At which thickness of a film with (10-10) faces does the minimum direct gap of CdS (wurtzite) come to 1.651 eV, within 0.030 eV? We answer this with PBE+D3(BJ) calculations in SIESTA. At present, runs can be done only at 3.6, 7.2, 10.7 and 14.3 Å.

The first run, at 3.6 Å, gives 2.202 eV. Since the first run, at an extreme setting, came out too high, settings on only one side are left. Next: 7.2 Å, giving 1.786 eV.

Right direction, too short a step. We continue to 10.7 Å and get 1.646 eV. That lies within tolerance of the target of 1.651 eV. The search ends after three runs.